Search for a target maximum zone-centre phonon frequency without LO shift among crystals that contain bismuth

Out of 12 crystals that contain bismuth, the search looks for one with a maximum zone-centre phonon frequency without LO shift of 318.9 cm⁻¹ ± 20.0 cm⁻¹. Each candidate is calculated in turn with PBE in SIESTA.

The table below lists, for each candidate, the mean nearest-neighbour distance obtained in earlier calculations.

```
candidate,structure,mean nearest-neighbour distance (Å)
Li2MgBi,P4/mmm,3.1192
NaBi,P4/mmm,3.4676
Rb2Bi3,Fmmm,3.4116
PdPtBiSb,P3m1,2.8019
AlInBiP,Pmm2,2.5894
Si2Bi2O,I4/mmm,2.1548
MgTiNi2Bi2,R3m,2.6071
LiBiO3,R-3c,1.9908
Ba3LaBi2,Immm,3.6078
CaSnBi2O6,R-3,2.2014
BaHgBi,P-6m2,3.2636
AlInBi2,R3m,2.8380
```

In earlier results for crystals that contain bismuth, the maximum zone-centre phonon frequency without LO shift was mostly lower when the mean nearest-neighbour distance was larger. This tendency is used to select among the candidates.

For Ba3LaBi2, the first crystal calculated, the maximum zone-centre phonon frequency without LO shift is 97.7 cm⁻¹. This result is too low. A crystal with a smaller mean nearest-neighbour distance is therefore next. This is Li2MgBi, with a mean nearest-neighbour distance of 3.1192 Å. It gives 319.7 cm⁻¹. The search therefore ends with this crystal, having required two runs in total.